At which pressure does Cu3AsSe3S (R3m) have a volume per atom of 18.830 Å³, within 0.040 Å³? To find out, we run LDA calculations in VASP 6.6.1 at several settings. Here the available settings are 0, 1, 2 and 4 GPa, and results exist for no others.

A first calculation at 0 GPa yields 19.678 Å³. As the value we have is too high, we use the fact that pressure lowers the volume per atom to decide where to go next. This points to 2 GPa, for which the calculation gives 19.234 Å³. Drawing a straight line through the last two results, we expect the target near 3.8 GPa. We therefore run at 4 GPa, the closest available setting, and obtain 18.826 Å³. At 4 GPa we obtain 18.826 Å³, close enough to 18.830 Å³, so the search is complete after three runs.